This memo records a search for the strain along [001] under uniaxial stress at which PbTiO3 (P4mm) reaches a transverse strain of 0.282 %, give or take 0.030 %. All runs use PET-OMat-S in UPET. The settings open to me are -1.6, -0.8, +0.8 and +1.6 %. Nothing in between can be run.

Starting point: +0.8 %, with a result of -0.167 %. It is known that a crystal that is stretched in one direction usually shrinks across it. The value I have is too low, so I stepped to -0.8 % on the appropriate side and obtained 0.119 %.

The straight line through the last two results meets the target at about -1.71 %. At -1.6 %, the closest setting, the result is 0.261 %. The result is within tolerance of the target, so no further runs are needed. Total: three runs.

The complete run log, in order of execution, is as follows.

| strain (%) | transverse strain (%) |
|---|---|
| 0.8 | -0.167 |
| -0.8 | 0.119 |
| -1.6 | 0.261 |